Finding the pressure that gives Sr2ZrNbO6 (P4/mmm) a target volume per atom

The aim is to find the pressure at which Sr2ZrNbO6 (P4/mmm) has a volume per atom of 13.162 Å³ (tolerance 0.060 Å³). Calculations were run with PET-OMat-S in UPET. The available settings are limited to 0, 5, 10 and 15 GPa.

The first run, at 0 GPa, gives 14.123 Å³.
It is known that pressure lowers the volume per atom. As the value at this point was too high, 10 GPa was chosen next and returned 13.355 Å³.
The direction was correct but the step too short. A run at 15 GPa returns 13.046 Å³.
Neither 10 GPa nor 15 GPa gives a result within the tolerance, although 13.162 Å³ lies between them. Of the two, 15 GPa is nearer, with 13.046 Å³. A linear estimate between the two results puts the target at about 13.1 GPa.